Locating the biaxial strain in the (001) plane at which ZrHfO4 (Cmmm) reaches a target minimum direct gap

This section describes a search: at which biaxial strain in the (001) plane does the minimum direct gap of ZrHfO4 (Cmmm) come to 6.532 eV, within 0.008 eV? The calculations were done with PBE0@PBE, using GPAW 26.7.0. Before these calculations, the structures were relaxed with a different method, PBEsol. Keep in mind that calculations can be run only at -3, -2, -1 and 0 %, so the answer has to be one of these settings.

We start at 0 % and obtain 6.404 eV. Since the first run, at the very edge of the range, fell short of the target, the search could only move one way. The run at -1 % followed and returned 6.482 eV. The last two points, joined by a straight line, suggest about -1.6 %. We take the nearest available setting, -2 %, which gives 6.535 eV. Since this is within the tolerance, we stop here.